Using PET-MAD-S 1.6 in UPET, I calculate the elastic constant C11 of one candidate at a time until one of 9 crystals of space group R-3m that contain platinum reaches 171.8 GPa, within 7.0 GPa. The table shows the volume per atom of the candidates, taken from earlier calculations.

\begin{tabular}{lr}
\hline
candidate & volume per atom (Å³) \\
\hline
Hf3PtS8 & 22.298 \\
Al4CuPt & 16.652 \\
AuPt & 16.319 \\
PtPb3S8 & 25.242 \\
Li2Pt3SN8 & 10.737 \\
Cu3Pt2 & 13.316 \\
Ti3PtS8 & 19.684 \\
Zr3PtS8 & 22.886 \\
PdPt4 & 15.309 \\
\hline
\end{tabular}

Within crystals of space group R-3m that contain platinum, the earlier data show that a larger volume per atom usually means a lower elastic constant C11. This guides which crystal I look at next.

For Li2Pt3SN8, the first crystal I calculate, the result is 227.9 GPa. To bring the value down, I go to a crystal with a larger volume per atom: Cu3Pt2 (13.316 Å³). It gives 328.4 GPa. I expected Cu3Pt2 to come closer, but its result moved away from the target. The volume per atom is clearly not all that counts, so I continue. Since the value is too high, I choose a crystal with a larger volume per atom, namely Ti3PtS8 at 19.684 Å³. Its result is 103.8 GPa. From the last two results, a straight line suggests a volume per atom near 17.756 Å³. I take Al4CuPt, the nearest of those left at 16.652 Å³, and obtain 168.5 GPa. This is the crystal I was looking for, so the search ends here.